**Searching among crystals of the CsCl type for a target maximum atomic spin moment**

We have 9 crystals of the CsCl type and want one with a maximum atomic spin moment of 2.7 μB, give or take 0.1 μB. The maximum atomic spin moment is obtained from PBEsol+SOC calculations in VASP, for one candidate after another. The crystal structures had been relaxed beforehand with a different method, PBEsol. Earlier calculations give the following values of density of states near the Fermi level for the candidates.

```
candidate  DOS within 0.2 eV of the Fermi level (states/eV per atom)
MnAl                                                            1.05
CoCu                                                            0.88
MnCo                                                            0.90
MnRu                                                            0.65
CoNi                                                            1.78
MnNi                                                            0.76
MnFe                                                            1.14
FeMo                                                            1.04
FeCo                                                            0.82
```

The choice is guided by what earlier results show for crystals of the CsCl type, namely that a higher density of states near the Fermi level mostly comes with a smaller maximum atomic spin moment.

For the first candidate, MnNi, the calculation gives 3.4 μB.

To bring the value down, we pick MnAl, whose density of states near the Fermi level of 1.05 states/eV per atom is higher. This yields 1.8 μB.

The result lies below the target. We therefore move to FeCo, with a lower density of states near the Fermi level of 0.82 states/eV per atom, and obtain 2.7 μB.

This is the crystal we were looking for, and the search ends here.